Which of these 10 crystals that contain sulfur has a formation energy of -1.2717 eV/atom, within 0.0400 eV/atom? We find out by running PBEsol in the unnamed plane-wave code on one candidate at a time.

The table gives the mean atomic mass of each candidate, which we know from the start:

| candidate | structure | mean atomic mass (u) |
|---|---|---|
| Ba2SrRuS6 | R-3 | 65.57 |
| In3BiS6 | P2_1/m | 74.58 |
| InBiS2 | P-6m2 | 96.98 |
| Na2AlGaS4 | I-4 | 33.87 |
| Mg4CdS5 | R3m | 36.99 |
| Ge3Se2S | Immm | 67.98 |
| InBiS3 | R3c | 84.00 |
| FeSO4 | Cmcm | 25.32 |
| CuSbS2 | Pnma | 62.36 |
| Zn2SeS | P3m1 | 60.45 |

Earlier results for crystals that contain sulfur show that those with a higher mean atomic mass mostly have a higher formation energy. We use that to pick which candidate to try.

1. First up is InBiS2. It comes out at -0.1233 eV/atom.
2. That is too high, so we pick a crystal with a lower mean atomic mass: Mg4CdS5, at 36.99 u, which gives -1.2638 eV/atom.

This crystal fits -1.2717 eV/atom, and the search ends here after two runs.